## A target electron mean free path at 300 K among crystals that contain zirconium

The search covers 14 crystals that contain zirconium. For each candidate, the unnamed code calculates the electron mean free path at 300 K with r2SCAN. The target is 5.54 nm, with a tolerance of 0.40 nm. The following table lists the Fermi velocity of each candidate. These values come from earlier calculations.

| candidate | structure | mean Fermi velocity (×10⁵ m/s) |
|---|---|---|
| YZrN2 | R-3m | 8.39 |
| Zr2TiAl | P4/mmm | 3.31 |
| Zr2CN | P-3m1 | 5.36 |
| ZrHfSiB | P4/mmm | 7.18 |
| MgZr3 | I4/mmm | 2.49 |
| ZrVC | R3m | 3.21 |
| ZrHfC | R3m | 3.85 |
| Zr2CN | R-3m | 8.54 |
| ZrTaGe2 | P4/mmm | 4.90 |
| LuZrN2 | R-3m | 8.36 |
| ZrNbN2 | P-6m2 | 4.26 |
| ZrNbCN | P3m1 | 4.88 |
| ZrAu | P4/nmm | 4.91 |
| ZrOs | CsCl type | 9.71 |

Earlier results cover crystals that contain zirconium. They show that a higher Fermi velocity mostly comes with a longer electron mean free path at 300 K. The workflow uses this to pick candidates. The search starts with ZrTaGe2. The result is 3.27 nm. The value falls short of the target. A crystal with a higher Fermi velocity is chosen next: Zr2CN (P-3m1), at 5.36 ×10⁵ m/s. It gives 5.31 nm. This crystal meets the tolerance. The search among candidates is complete.